### Matching a wanted formation energy across crystals of space group Pm

This workflow searches 16 crystals of space group Pm for one whose formation energy equals -2.559 eV/atom to within 0.040 eV/atom, calculating candidates one after another with PBEsol in VASP 6.6.1. The table below gives the mean atomic mass of each candidate, which is available before the search begins.

```
candidate	mean atomic mass (u)
Al4SnPbO8	40.1
NiPd3Ir4Si5Ge3	94.1
YSc2Ga3N6	39.3
Zn3AlAg3Sn	83.2
Fe3NiAs4	65.7
GeSnPb3C3	106.1
Ag6MoGeS8	67.0
TiNiW2Ge8	87.9
AlGaInP3	50.7
CrW3CN3	82.2
Co2NiIrSi4	60.1
TiPd3Si3Ge	65.5
ZrTiV2Si4	44.2
Ga2InAs3	79.8
TiCoNi2Si4	42.1
Ga6SbAsP4	61.6
```

Among crystals of space group Pm, earlier results show that those with a higher mean atomic mass mostly have a higher formation energy. This guides the choice of the next candidate.

Beginning with Co2NiIrSi4, the workflow obtains a formation energy of -0.655 eV/atom. With the last result too high, Al4SnPbO8 is chosen next for its lower mean atomic mass of 40.1 u. Its calculation gives -2.544 eV/atom. With this value the crystal meets the requirement, and no further candidates need to be calculated.